At which share of Pt replaced by Ga does the lattice parameter a of Pt4Ir (I4/m) come to 6.146 Å, to within 0.005 Å? Calculations with MACE-MPA-0 in MACE are used to find out. Permitted settings for the runs: 0, 4.17, 6.25 and 25 %.

At 6.25 %, the calculated value is 6.224 Å.

This is above the target. Since one run does not show which direction to take, a second run is made at 0 %. It gives 6.241 Å.

Direction incorrect. The next run at 25 %, on the other side, gives 6.148 Å.

The result is within the tolerance, so no further runs are needed. Total: three runs.